The aim is to locate the pressure for which AlCu2Ag (R-3m) has a density of 8.27 g/cm³, accurate to 0.04 g/cm³, and UPET calculations at the PET-MAD-S 1.6 level serve this purpose. In practice this question can only be addressed at 0, 4, 8 and 16 GPa, since these are the only settings at which runs are possible.

At 8 GPa, the initial calculation yields 8.49 g/cm³. The result so far was too high, and since pressure raises the density, the next run used 0 GPa, which gave 8.02 g/cm³. The last two results, joined by a straight line, point to a setting of about 4.3 GPa. The nearest one, 4 GPa, gives 8.27 g/cm³. The result is therefore close enough to the target, and the search concluded after three runs.